# Biaxial strain in the (10-10) plane needed for a chosen Fermi velocity in CoAuAs2 (P-3m1)

Which biaxial strain in the (10-10) plane brings the Fermi velocity of CoAuAs2 (P-3m1) to 4.107 ×10⁵ m/s? We accept results within 0.030 ×10⁵ m/s. Each run is done with FLEUR MaX-R8.1 at the PBE level. Runs can be done at -1.5, 0, +1.5 and +3 % and nowhere else. Any answer has to come from one of these settings.

Starting point: 0 %. This gives 4.020 ×10⁵ m/s. This is too low. One run does not show which way to go, so we try -1.5 % next. It gives 4.122 ×10⁵ m/s. That is within the tolerance of the target. The search ends here.